# Finding the pressure that gives InTe (rock salt) the maximum zone-centre phonon frequency without LO shift I want

Which pressure brings the maximum zone-centre phonon frequency without LO shift of InTe (rock salt) to 69.96 cm⁻¹, within 0.70 cm⁻¹, can be answered with PET-OMat-S calculations in UPET 0.3.1, and that is what was done here. The choice is restricted to 0, 0.5, 1 and 2 GPa, since those are the only settings at which runs can be made.

Starting at 0 GPa, the calculation yields 67.06 cm⁻¹. The first run used the setting at the very end of the range, and its result was too low, so the search continued with the settings on the only side left, beginning with 1 GPa. It gave 73.04 cm⁻¹. From a straight line through the last two runs, the target should be met at around 0.48 GPa. The closest setting is 0.5 GPa, and it gives 69.77 cm⁻¹. This is close enough to the target of 69.96 cm⁻¹, and the search ends after three runs.